# Screening crystals that contain oxygen for a target elastic constant C44

The search covers 13 crystals that contain oxygen. The target is an elastic constant C44 of 58 GPa with a tolerance of 3 GPa, and each candidate is calculated singly with PBEsol in Quantum ESPRESSO. Earlier calculations give the volume per atom of each candidate. The values are listed below.

```
candidate                 volume per atom (Å³)
KLaTi2O6 (P4/mmm)                        11.77
NaHgAs3O6 (R3)                           18.76
SrMoO4 (I4_1/a)                          14.33
YCuO3 (cubic perovskite)                 10.42
Li2O (antifluorite)                       8.02
Ba2CaB2O6 (R-3m)                         13.63
Sc2ZnO4 (spinel)                         11.73
SnSb2O6 (P-31m)                          14.31
YVO4 (I4_1/amd)                          13.15
Zn2GeO4 (I-42d)                          12.02
Ti2CO (R-3m)                              9.78
ZrHfTiGeO8 (I-4)                         10.45
InAsO4 (I4_1/a)                          10.88
```

Earlier results for crystals that contain oxygen show that the volume per atom and the elastic constant C44 mostly move in opposite directions. This trend guides the choice of candidates. For the first candidate, KLaTi2O6, the elastic constant C44 is 98 GPa. This result is too high. A crystal with a larger volume per atom is taken next. This is SrMoO4, with a volume per atom of 14.33 Å³, and it gives 34 GPa. A linear estimate based on the two most recent results suggests a volume per atom of about 13.37 Å³. The nearest remaining crystal is YVO4, whose volume per atom is 13.15 Å³. It gives 46 GPa. The last two results define a straight line that meets the target at a volume per atom near 11.97 Å³. The candidate Zn2GeO4, with 12.02 Å³, comes closest. The calculation gives 57 GPa. With this result the sought crystal is found. The search is complete.